The question is which biaxial strain in the (001) plane gives Cs3CoBr5 (I4/mcm) an in-plane stress of −0.25 GPa, within a tolerance of 0.03 GPa. Each step is a calculation with PBE, carried out in Quantum ESPRESSO. Because runs can only be performed at -2, -1, +1 and +2 %, the question comes down to choosing among these settings.

A first calculation at +1 % yields 0.12 GPa. It is known that more stretching needs more tensile stress. Since the value found so far is too high, the search shifts accordingly to −2 %, where the result is −0.27 GPa. That falls inside the tolerance, which brings the search to a close.